### Searching among crystals of four elements for a target longitudinal speed of sound

This part of the report searches 8 crystals of four elements for one with a longitudinal speed of sound of 6.279 km/s, within 0.100 km/s, and the longitudinal speed of sound of each candidate is calculated in turn with PET-OMat-S+D3(BJ) in UPET 0.3.1.

The volume per atom of each candidate is already known from earlier calculations and is listed in the table below.

| candidate | structure | volume per atom (Å³) |
|---|---|---|
| Al2In3SbP4 | Cm | 24.728 |
| AlGaInN3 | Cm | 12.400 |
| Ga5Sb3AsP | P1 | 25.621 |
| Rb2Au2I3Cl3 | P1 | 34.755 |
| Cs2NaYCl6 | Fm-3m | 30.831 |
| Zn4Te2SeS | P-42m | 24.499 |
| Ga2CdPbAs4 | I-42m | 26.222 |
| ZnBe3Te2S2 | R3m | 19.151 |

The choice of candidates was guided by earlier results for crystals of four elements, which show that those with a larger volume per atom mostly have a lower longitudinal speed of sound.

The first candidate is Rb2Au2I3Cl3, whose longitudinal speed of sound comes out as 1.726 km/s. Since the result is too low, I chose a crystal with a smaller volume per atom next, namely ZnBe3Te2S2 (19.151 Å³), and it gives 5.361 km/s. The result is too low, which points to a smaller volume per atom. The next candidate is therefore AlGaInN3, with a volume per atom of 12.400 Å³, and it gives 7.008 km/s. Over three runs, no crystal with the desired properties turned up. According to the guiding rule and the values computed along the way, the volume per atom of the wanted crystal ought to lie between 12.400 Å³ and 19.151 Å³, but none of the remaining candidates does. The nearest value we reached was AlGaInN3's, at 7.008 km/s.